Exercise: choosing from films that contain indium by surface energy

Out of 11 films that contain indium, the aim was to find one with a surface energy of 0.799 J/m², allowing 0.020 J/m². Candidates were calculated one after another with SevenNet-0 in SevenNet 0.13.0. The mean nearest-neighbour distance of each candidate was already known from earlier calculations and is listed below.

| candidate | crystal structure | film | mean nearest-neighbour distance (Å) |
|---|---|---|---|
| Al2In3As4P(11-20) | R3m | 8.4 Å | 2.5267 |
| AlInAs2(11-20) | R3m | 6.2 Å | 2.4995 |
| AlInSbP(11-20) | P3m1 | 6.4 Å | 2.5193 |
| In2Si2O7(110) | C2/m | 5.2 Å | 1.7369 |
| AlIn2SbP2(100) | I4mm | 3.7 Å | 2.4582 |
| InSb(10-10) | wurtzite | 4.0 Å | 2.8294 |
| In2SbP(11-20) | R3m | 6.6 Å | 2.6433 |
| In2TeSe(110) | P4/mmm | 6.1 Å | 2.8624 |
| GaInAsN(11-20) | P3m1 | 7.5 Å | 2.1202 |
| Li2ScInO4(100) | I-4m2 | 4.2 Å | 2.1108 |
| AlIn2As2N(100) | Imm2 | 7.7 Å | 2.2928 |

The choice was guided by earlier results for films that contain indium: among them, a larger mean nearest-neighbour distance mostly came with a lower surface energy.

1. For the first candidate, In2SbP(11-20), the calculation gave 0.339 J/m².
2. Since the value was below the target, the search moved to a smaller mean nearest-neighbour distance with Li2ScInO4(100), at 2.1108 Å, which gave 0.679 J/m².
3. The last value fell short of the target, so In2Si2O7(110), with its smaller mean nearest-neighbour distance of 1.7369 Å, was calculated next, giving 0.796 J/m².

The value was close enough to 0.799 J/m², and the search stopped with this crystal.